Screening of crystals of space group Pm by Young's modulus

The search covers 10 crystals of space group Pm and seeks a Young's modulus of 136.05 GPa, within 8.00 GPa. The Young's modulus of each candidate is calculated separately with PET-OMat-S in UPET. The mean nearest-neighbour distance of the candidates, as obtained in earlier calculations, is summarised in the following table.

```
candidate     mean nearest-neighbour distance (Å)
Ni2PdPtSiGe3                                 2.40
Zn3Pd3GeSn                                   2.71
NiPtGe                                       2.41
NiCu2PtSi4                                   2.36
Ti3WSi2Ge2                                   2.64
Cr3Ru3P2                                     2.35
Zr3HfNb2C3N3                                 2.26
In3Ni3Sn2                                    2.64
CoRu3Si3Ge                                   2.40
CoRuSiGe                                     2.39
```

Within crystals of space group Pm, earlier results link a larger mean nearest-neighbour distance to a smaller value of Young's modulus in most cases. The candidates are chosen accordingly.

The search starts with CoRuSiGe, whose Young's modulus comes out as 216.98 GPa. Because the result is too high, Ni2PdPtSiGe3 is calculated next. Its mean nearest-neighbour distance of 2.40 Å is larger, and it yields 140.50 GPa. This crystal matches the target 136.05 GPa, so the search stops here after two runs.